The aim is to identify which of 12 crystals of four elements has a formation energy of -0.41 eV/atom, within 0.10 eV/atom. The formation energy is calculated for one candidate at a time, using r2SCAN in VASP. For all candidates, the mean nearest-neighbour distance has already been calculated. The values are collected below.

```
candidate,structure,mean nearest-neighbour distance (Å)
HfTi3NbN5,Imm2,2.1446
Ga4SbAsP2,Pm,2.4140
Tl2SnPbF6,P4/mmm,2.5231
Mg2Ti3GaO8,R-3m,1.9857
Ta5NbC2N4,Cm,2.0936
KTlPb2I6,Amm2,3.2885
Pd2Bi2TeSe,P2_1,2.7250
NbCu3Te2S2,Cmm2,2.3965
In3BAs2P2,Pmm2,2.3231
LiHf2FeO6,Amm2,1.9452
BaCaSnO4,Cmc2_1,2.1684
CuAgAu4Sn6,R3,2.7472
```

Earlier results for crystals of four elements show that those with a larger mean nearest-neighbour distance mostly have a higher formation energy. This relation is used to guide the choice of candidates.

For LiHf2FeO6, the first crystal considered, the calculation gives -2.77 eV/atom.

Being below the target, this result points to a crystal with a larger mean nearest-neighbour distance. CuAgAu4Sn6, whose mean nearest-neighbour distance is 2.7472 Å, gives -0.07 eV/atom.

A linear estimate from the two most recent results puts the target near a mean nearest-neighbour distance of 2.6462 Å. The nearest remaining candidate is Pd2Bi2TeSe (2.7250 Å), which yields -0.37 eV/atom.

This is the crystal that was sought, and the search concludes here.